The pressure at which the band gap of BaLiLaTeO6 (F-43m) reaches 3.74 eV, within 0.06 eV, was determined by calculations with mBJ in VASP. The calculations were done on structures that had previously been relaxed with r2SCAN. The settings at which runs are possible are limited to 0, 4, 8 and 16 GPa.

At 4 GPa, the first run gave 3.40 eV. Too low a value was obtained, and one run does not show which way to go. A second run at 16 GPa gave 3.88 eV. The results at 4 GPa and 16 GPa lie on either side of the target. A run at 8 GPa, in between, gave 3.57 eV. No setting was found that meets the tolerance. The target of 3.74 eV lies between the results for the neighbouring settings 8 GPa and 16 GPa, but neither is close enough. The closest is 16 GPa, with 3.88 eV. A straight line between the two results reaches the target at about 12.4 GPa.

A complete list of the runs is given below, in chronological order.

```
pressure (GPa)  band gap (eV)
4                        3.40
16                       3.88
8                        3.57
```